Screening crystals of three elements for a specified minimum direct gap

Problem: 12 crystals of three elements are candidates for a minimum direct gap of 1.5 eV, within 0.2 eV. We calculate them one by one with r2SCAN+D3(BJ)-ATM in the unnamed plane-wave code. The geometries come from an earlier relaxation with another method, PBEsol. The candidates, with their known mean atomic mass:

| candidate | structure | mean atomic mass (u) |
|---|---|---|
| Mg5SnO6 | Cm | 28 |
| Cd2As3I | C2/c | 96 |
| K5Ba2Sb3 | I4/mmm | 84 |
| Cd4Se3S | Cm | 90 |
| HfNF | half-Heusler | 70 |
| Ca2VN3 | C2/c | 29 |
| Sc3InN4 | R-3m | 38 |
| MgSiN2 | Pna2_1 | 20 |
| NaBiS2 | R-3m | 74 |
| TaInN2 | P3m1 | 81 |
| Sc3GaN4 | R-3m | 33 |
| Ag2AuBr3 | P-3m1 | 109 |

Earlier results for crystals of three elements show that a higher mean atomic mass mostly goes with a smaller minimum direct gap. This guides the choice.

We start with Mg5SnO6: 2.6 eV. Too high, so the next pick has a higher mean atomic mass: Sc3InN4, 38 u, giving 2.1 eV. This is too high, so a crystal with a higher mean atomic mass comes next: HfNF, with a mean atomic mass of 70 u. It gives 4.7 eV. The result for HfNF moved away from the target, against the rule of thumb, so mean atomic mass is not all that counts. The search goes on. Since the value is too high, Ag2AuBr3 follows, its mean atomic mass being higher at 109 u. It yields 0.7 eV. A straight line through the last two results puts the target at a mean atomic mass of about 101 u. Of the crystals left, Cd2As3I comes nearest (96 u), and it gives 1.5 eV. This crystal meets the tolerance and ends the search.